**Strain along [001] under uniaxial stress as a control on the volume per atom of TiWO4 (Cmmm)**

The study seeks the strain along [001] under uniaxial stress at which TiWO4 (Cmmm) has a volume per atom of 11.154 Å³, within 0.006 Å³. We run PBE in SIESTA 5.4.2 to find it. Runs are available at 0, +1, +2 and +3 % and at no other setting.

Our first run uses 0 % and returns 11.074 Å³.

It is known that stretching a crystal usually gives it more volume. As the present result is too low, the search continues with +2 % and finds 11.153 Å³. This is within the tolerance, so the search ends.